The distance to the site's neighbours of Al3As2P (P3m1) should come to 2.42 Å, within 0.01 Å. I search over the share of Al replaced by Sn, with PBEsol in VASP 6.6.1. My choice is limited to 0, 3.7, 8.33 and 16.67 %.

At 8.33 % the result is 2.60 Å. Too high, direction unknown. I try 3.7 % and get 2.58 Å.

Still short of the target. I move further, to 0 %: 2.42 Å. That meets the target of 2.42 Å, and I end the search.

I collect all runs in the table below, earliest first.

```
share replaced (%)  mean distance to neighbours (Å)
8.33                                           2.60
3.7                                            2.58
0                                              2.42
```